Among 15 films that contain aluminium, I looked for one with a surface energy of 3.50 J/m² (within 0.04 J/m²), calculating the candidates one after another with PET-OMAD-S+D3(BJ) in UPET. For each candidate, the mean nearest-neighbour distance is known from previous calculations and is shown below.

| candidate | crystal structure | film | mean nearest-neighbour distance (Å) |
|---|---|---|---|
| AlGeP(11-20) | P3m1 | 5.9 Å | 2.359 |
| Al3In2As4P(010) | Imm2 | 4.1 Å | 2.424 |
| Al3As2P(11-20) | P3m1 | 4.0 Å | 2.355 |
| Al3Ga2As3P2(11-20) | R3m | 5.9 Å | 2.379 |
| GaAlN2(10-10) | R-3m | 4.3 Å | 1.840 |
| Al5AsP4(100) | I-4 | 13.2 Å | 2.339 |
| Al2InSb3(11-20) | P3m1 | 4.4 Å | 2.650 |
| ScAlN2(110) | P4/mmm | 12.8 Å | 2.075 |
| Al3In2As5(100) | Imm2 | 8.3 Å | 2.469 |
| GaAlAs2(11-20) | R3m | 4.0 Å | 2.404 |
| Al2CS(11-20) | R3m | 5.2 Å | 1.987 |
| Al2GaP3(11-20) | P3m1 | 3.9 Å | 2.288 |
| Al4SbAsP2(010) | Cm | 6.1 Å | 2.385 |
| AlInP2(100) | Pmn2_1 | 8.0 Å | 2.373 |
| Al4GaP5(100) | Imm2 | 7.7 Å | 2.323 |

For films that contain aluminium, earlier results show that the surface energy is mostly lower where the mean nearest-neighbour distance is larger, so the search follows that trend.

1. For the first candidate, AlInP2(100), the calculated surface energy is 1.01 J/m².
2. Being too low, this calls for a candidate with a mean nearest-neighbour distance that is smaller. GaAlN2(10-10), at 1.840 Å, gives 3.52 J/m².

Since this meets the target value 3.50 J/m², the search is finished.